Among 13 crystals of space group P6_3/mmc, which one reaches a volume per atom of 13.294 Å³ within 0.800 Å³? r2SCAN calculations in VASP test one candidate at a time.

For each candidate, the mean atomic mass is already available:

```
candidate  mean atomic mass (u)
GaAgO2                     52.4
CsCdBr3                    97.0
Li2InPb                    84.0
Cr2AlSi                    39.8
CaPb2                     151.5
Zr2MoN                     73.1
Nb3C2                      60.5
ScInCd2O5                  51.6
SrAl2Bi2                  111.9
AlAgO2                     41.7
V3Pb                       90.0
NbPbS2                     91.1
AlBiO3                     56.8
```

Earlier results for crystals of space group P6_3/mmc show that those with a higher mean atomic mass mostly have a larger volume per atom. This guides the choice among the candidates.

The search starts with GaAgO2, which gives 12.011 Å³. To raise the result, a crystal with a higher mean atomic mass is taken: Nb3C2 (60.5 u). Its result is 13.428 Å³. This crystal meets the target of 13.294 Å³ within the tolerance and is the one that was looked for.